The task was to find which of 14 crystals that contain silver had a mean nearest-neighbour distance of 2.079 Å, within 0.040 Å. The mean nearest-neighbour distance was calculated with rVV10 in the unnamed code for one candidate at a time. The table below gives the mean atomic mass of every candidate, which was known beforehand.

```
candidate,mean atomic mass (u)
CuAgAuSn (Pmmm),121.77
Ca2AgOsO6 (Fm-3m),47.42
AgBP2S6 (C2),37.30
AgPbSBr (P4/nmm),106.76
CuAgPdSn (Pmmm),99.14
CoCuAgSn (Pmmm),87.26
LiAgTcCl6 (R3),47.17
AgSbCl4 (C2/m),61.91
NiCuAgSn (Pmmm),87.20
CdAgSb3 (I4mm),117.11
CuAgTcCl6 (R3),53.46
AgPbBrO (P4/nmm),102.74
Ag2TeO3 (Pma2),65.22
AgF2 (Pbca),48.62
```

Previous results for crystals that contain silver pointed to a larger mean nearest-neighbour distance in those with a higher mean atomic mass, and this served as the guide for the search.

The calculation for the first candidate, CuAgPdSn, gave 2.825 Å. With the result too high, we chose AgBP2S6, whose mean atomic mass of 37.30 u was lower. Its calculation gave 2.059 Å. That result matched 2.079 Å within the tolerance, so the search stopped after two runs.